At which biaxial strain in the (0001) plane does the density of LiAlO2 (R-3m) come to 3.370 g/cm³, within 0.010 g/cm³? I answered this with calculations using PBEsol+D3 in SIESTA. Only -2.4, -1.2, 0, +1.2 and +2.4 % can be used as settings.

The first run, at 0 %, gives 3.449 g/cm³. I found the value to be too high. As stretching a crystal usually lowers its density, the next setting to try was +2.4 %, and it gave 3.308 g/cm³. Drawing a straight line through the two most recent results puts the target at roughly +1.3 %. The nearest setting I can use is +1.2 %. It gives 3.377 g/cm³. This meets the target: at +1.2 %, the value is 3.377 g/cm³.